Which of these 11 crystals that contain scandium has a density of 4.103 g/cm³, within 0.200 g/cm³? Each candidate is calculated in turn, with PBEsol in VASP. The mean atomic mass of each candidate is already known:

| candidate | mean atomic mass (u) |
|---|---|
| Cs2ScAgCl6 (P4/mmm) | 63 |
| ScN (NiAs type) | 29 |
| Sc2SbAs (P4/mmm) | 72 |
| Sc2Ni2SnS (R3m) | 60 |
| ScH2F (P4/mmm) | 16 |
| ScBiO3 (cubic perovskite) | 60 |
| ScAlBi2O6 (P-6m2) | 59 |
| Sc2AlGaN4 (P3m1) | 30 |
| MgSc2O4 (R3m) | 25 |
| ScAgO3 (cubic perovskite) | 40 |
| Ca2ScMnBi4 (P-4m2) | 127 |

Earlier results for crystals that contain scandium show a trend. Those with a higher mean atomic mass mostly have a higher density. This guides the choice.

The search begins with MgSc2O4, whose density is 3.499 g/cm³.

The value falls short. The choice moves to a higher mean atomic mass: Sc2AlGaN4, at 30 u. It gives 4.021 g/cm³.

The tolerance is met, so this is the crystal we wanted.